# Screening crystals that contain tantalum for a target mean nearest-neighbour distance

Among 9 crystals that contain tantalum, one is wanted with a mean nearest-neighbour distance of 2.4923 Å, give or take 0.0060 Å. The mean nearest-neighbour distance comes from r2SCAN+D3(BJ) calculations in VASP, run for one candidate at a time.

Below is the mean atomic mass of each candidate, known beforehand.

```
candidate    structure  mean atomic mass (u)
TaMo3S8          P-6m2                  60.4
TaNbSeS3          P3m1                  74.8
TaNbS4              Cm                  67.0
TaSn3Se8          P2/m                  97.4
TaSnSe2S2           Pm                  87.0
Ta3MoTe2Se6       Pmm2                 114.0
TaS2              R-3m                  81.7
TaPt2Te3Se3       P3m1                 132.3
TaS2               R3m                  81.7
```

Earlier results for crystals that contain tantalum show that those with a higher mean atomic mass mostly have a larger mean nearest-neighbour distance, which helps guide the choice. The search starts with TaNbS4, which gives 2.4556 Å. That is too low, so the next candidate has a higher mean atomic mass: TaNbSeS3, with 74.8 u. It gives 2.4883 Å. This is the crystal that was being looked for, so the search ends here.